### TiSiO4 (P-6m2): minimum direct gap against strain along [1-100] under uniaxial stress

We look for the strain along [1-100] under uniaxial stress at which TiSiO4 (P-6m2) has a minimum direct gap of 5.789 eV. A deviation of up to 0.005 eV is accepted. Each run is an HSEsol calculation with the unnamed plane-wave code. Before these calculations, all structures had been relaxed with LDA. The list of possible settings is fixed: 0, +1, +2 and +3 %. Runs at other settings are not possible.

Run 1 is at 0 % and gives 5.816 eV. Run one sat at the edge of the available settings. The value it gave was too high. So the search can only move one way from here. Next up is +1 %, which gives 5.788 eV. This matches 5.789 eV within the tolerance. No further runs are needed. An interpolation between runs places the exact value of 5.789 eV at about +0.96 %.